For SrTiO3 (cubic perovskite), we look for the biaxial strain in the (001) plane at which the density equals 4.725 g/cm³ within a tolerance of 0.020 g/cm³. The answer is found by running PET-OMat-S calculations in UPET at several settings. The settings available for runs are 0, +1.5, +3 and +4.5 %, and each run uses exactly one of them.

The first run, at +1.5 %, gives 4.869 g/cm³. The result up to here was too high. Given that stretching a crystal usually lowers its density, the appropriate next setting was +4.5 %, and it gave 4.668 g/cm³. Drawing a straight line through the two most recent results puts the target at about +3.6 %. The closest setting that can be used is +3 %, which gives 4.768 g/cm³. No available setting gives a result within the tolerance of the target. The two neighbouring settings +3 % and +4.5 % bracket 4.725 g/cm³, and the closer of them, +3 %, gives 4.768 g/cm³. A straight line between their results would reach the target at about +3.6 %.